Using PET-MAD-S 1.6+D3(BJ) in UPET 0.3.1, we calculate the density of In5SbP4 (I-4m2) at several settings of the strain along [100] under uniaxial stress, looking for the one that gives 5.068 g/cm³ within 0.004 g/cm³. Runs are available at -2, -1, 0, +1 and +2 % and at no other settings.

Starting at 0 %, the calculation returns 5.045 g/cm³. It helps to recall that stretching a crystal usually lowers its density. With the value too low, this points us toward -2 %, which gives 5.090 g/cm³. A straight line through the last two runs reaches the target at about -1.0 %. The nearest available setting is -1 %, which gives 5.069 g/cm³. This is within the tolerance of the target, so the search ends here after three runs.

Below is the full list of runs from the steps above, kept in the order in which they were made.

| strain (%) | density (g/cm³) |
|---|---|
| 0 | 5.045 |
| -2 | 5.090 |
| -1 | 5.069 |